## Identifying a crystal with a specified minimum optical phonon frequency among crystals of space group R3m

This section searches 9 crystals of space group R3m for a minimum optical phonon frequency of 41 cm⁻¹, with a tolerance of 1 cm⁻¹. The minimum optical phonon frequency of each candidate is computed in turn with MACE 0.3.16 at the MACE-MPA-0 level.

Earlier calculations provide the bulk modulus for all candidates, as listed below.

```
candidate,bulk modulus (GPa)
TaNb2AlCo8,220.7
MgCu4O5,128.0
Ca2Zn3O5,93.5
Zn7Se3S4,63.5
Zn6CdO7,119.1
Si5Ge9,75.7
HfTiAl4C5,204.2
Sc3In2N5,121.5
CdSnN2,121.6
```

The choice was guided by earlier results for crystals of space group R3m, in which a higher bulk modulus mostly comes with a higher minimum optical phonon frequency. The search begins with Sc3In2N5, which gives 56 cm⁻¹. Because the result is too high, Si5Ge9 is calculated next, as its bulk modulus of 75.7 GPa is lower. It gives 41 cm⁻¹. The result matches the target of 41 cm⁻¹, so this is the crystal sought. The search took two runs.